At which shear strain between [100] and [001] does the mean nearest-neighbour distance of Pt4Si3Ge3 (Pm) reach 2.4335 Å, within 0.0004 Å? Calculations with PBEsol in GPAW answer this. Only the values 0, +2.25, +4.5 and +6.75 % can be sampled in the calculations.

The search begins at 0 %, which gives 2.4343 Å. Run one used the outermost setting, and the value came out too high. The remaining settings are all on one side. The search moved to +2.25 %. This run gave 2.4333 Å. The result is within the tolerance, so the search stops. In total we made two runs.